This search looks for the pressure at which the lattice parameter a of Co2Ir (I4/mmm) comes to 2.609 Å, to within 0.001 Å. PW91 calculations, run in VASP. The available settings are 0, 2.5, 5 and 10 GPa, and no others can be run.

Starting at 0 GPa: 2.639 Å. As pressure usually shortens the lattice parameters, a value that is too high calls for a step toward 5 GPa. That run gives 2.623 Å.

Straight-line estimate: 9.4 GPa. Next run at 10 GPa, the nearest available, returns 2.609 Å. This result is close enough to 2.609 Å, and the search ends.